## Which of the crystals that contain oxygen has the effective electron mass we want?

Calculations with PBEsol in VASP are made one candidate at a time, to find which of 16 crystals that contain oxygen has an effective electron mass of 1.30 mₑ, within 0.04 mₑ. Earlier calculations already give the band gap of each candidate, as the table shows.

```
candidate             band gap (eV)
CsRbO2 (Imm2)                  1.75
Ge3Pb5O8 (Imm2)                0.76
KSn2BiO6 (P4/mmm)              1.59
ZrSi4GeSn2O16 (Fmmm)           2.40
Ba2TeSeO6 (Pm)                 3.08
K3NaTeSeO6 (P3)                3.84
KLiTa2O6 (Pmm2)                2.10
ZrTiGe2O6 (Fm-3m)              1.65
Li2HgGeO4 (C222_1)             1.53
CaHfMoO6 (P312)                2.66
LaTaSn2O6 (Pmm2)               0.97
Sr2Mg3As2O2 (I4/mmm)           1.19
BiVO4 (I4_1/amd)               2.50
SiGe2SnO8 (P2)                 2.18
ZrSeO (P-4m2)                  0.82
CaSeO4 (I4_1/a)                3.39
```

Guided by earlier results for crystals that contain oxygen, the search relies on the finding that those with a larger band gap mostly show a larger effective electron mass.

A calculation for CsRbO2 opens the search and yields 0.59 mₑ.

To bring the value up, a crystal with a larger band gap is chosen: CaSeO4, at 3.39 eV. It gives 0.54 mₑ.

The result for CaSeO4 moved away from the target, against the rule of thumb, so band gap is not all that counts. The search goes on. Since the value is below the target, K3NaTeSeO6 follows, its band gap of 3.84 eV being larger. It returns 1.33 mₑ.

That matches the target of 1.30 mₑ, so this crystal is the one sought.